### Identification of a crystal with a specified minimum direct gap among crystals that contain silicon

Which of 10 crystals that contain silicon has a minimum direct gap of 1.14 eV, within 0.20 eV? Candidates were calculated one at a time using PBEsol in the unnamed code.

The table below records the mean nearest-neighbour distance of each candidate, as obtained in earlier calculations.

```
candidate        mean nearest-neighbour distance (Å)
SiO2 (P3_221)                                   1.62
SiSe2 (P3_221)                                  2.30
SiGeO4 (I4_1md)                                 1.79
SiGeO4 (F-43m)                                  1.63
SiS2 (I-42d)                                    2.14
SiO2 (P4_12_12)                                 1.62
Si2N2O (Cmc2_1)                                 1.67
SiGe (P6_3mc)                                   2.39
ZrSi3Ge2N8 (Cc)                                 1.77
SiS2 (P3_221)                                   2.14
```

For crystals that contain silicon, earlier results indicated that the minimum direct gap was mostly smaller where the mean nearest-neighbour distance was larger. The search made use of this.

SiGeO4 (F-43m) was calculated first. Its minimum direct gap came out at 4.25 eV.

To bring the value down, a larger mean nearest-neighbour distance was needed. SiS2 (I-42d), at 2.14 Å, was calculated and returned 3.01 eV.

The value was above the target. SiGe followed, with a larger mean nearest-neighbour distance of 2.39 Å, and yielded 0.61 eV.

By linear estimate, the target corresponded to a mean nearest-neighbour distance of about 2.33 Å. SiSe2 was the closest remaining match at 2.30 Å and gave 1.60 eV.

Result: no crystal found. The rule used for the search, together with the results obtained, indicated a mean nearest-neighbour distance between 2.30 Å and 2.39 Å. None of the candidates not yet tried lay within those limits. The closest was SiSe2, at 1.60 eV. In total, four runs were made.